**A search over the biaxial strain in the (001) plane for a given maximum zone-centre phonon frequency without LO shift of AlGa2P3 (I-4m2)**

The exercise asked at which biaxial strain in the (001) plane the maximum zone-centre phonon frequency without LO shift of AlGa2P3 (I-4m2) reached 401 cm⁻¹, within 1 cm⁻¹. Calculations with GFN1-xTB in tblite were used to answer it. Only -2.4, -1.6, -0.8 and 0 % were open to calculation, so the answer had to be chosen from among these values.

At 0 %, the first calculation gave 385 cm⁻¹. With the first run at the end of the available range and its result too low, every remaining candidate lay on one side. We took -0.8 % next and obtained 391 cm⁻¹. According to a straight line through the two latest points, the target lay near -2.13 %. A run at -2.4 %, as close to this as possible, gave 403 cm⁻¹. With the target between the values at -2.4 % and -0.8 %, the next setting was -1.6 %, in between. It gave 397 cm⁻¹. No setting met the target. The results for -2.4 % and -1.6 %, two neighbouring settings, bracketed 401 cm⁻¹, but both lay outside the tolerance. The nearest was -2.4 % at 403 cm⁻¹, and linear interpolation between them put the target at roughly -2.13 %.